The aim is to find the strain along [111] under uniaxial stress that gives LiAl (Fd-3m) a volume per atom of 16.27 Å³, within 0.04 Å³. This is worked out with a series of calculations using PET-OMat-S in UPET. The choice is limited to the settings that can actually be calculated, namely -3, -1.5, 0, +1.5 and +3 %.

We start at +1.5 % and get 16.10 Å³. Physics gives a clear hint here, since stretching a crystal usually gives it more volume. As the value so far is too low, the next step is +3 %, which yields 16.29 Å³. This meets the target of 16.27 Å³ within the tolerance, so no further runs are needed. In all, the search took two runs. Interpolated between the runs, the precise point for 16.27 Å³ lies near +2.84 %.